# The share of I replaced by Br at which CsRbSnI6 (F-43m) attains a chosen mean nearest-neighbour distance

We ask at which share of I replaced by Br the mean nearest-neighbour distance of CsRbSnI6 (F-43m) reaches 3.1402 Å, within 0.0100 Å, and answer this with PBEsol calculations in VASP. Runs are available at 0, 33.3, 66.7, 83.3 and 100 % and at no other settings.

Our first calculation was done at 66.7 %. It yields 2.9583 Å. The value lies below the target. With only one point we cannot tell the direction, so we tried 83.3 % next and obtained 2.9192 Å. That step moved away from the target, so we turned around and tried 33.3 %, which yields 3.0325 Å. We are closer now but not there yet, so we went on to 0 % and found 3.1359 Å. This is within the tolerance of the target value, so the search ends here after four runs.